Which biaxial strain in the (10-10) plane brings the density of CdCO3 (R-3c) to 5.01 g/cm³? We accept anything within 0.01 g/cm³. To find out, we run PET-OMAD-S in UPET. The catch is that runs exist for -1.5, -0.75, 0, +0.75 and +1.5 % and for nothing in between.

Start with -1.5 %. The value comes out at 5.09 g/cm³. Right now we are too high. From physics, stretching a crystal usually lowers its density. So the next run should use 0 %. That run gives 5.01 g/cm³. This meets the target 5.01 g/cm³ within the tolerance. No more runs are needed.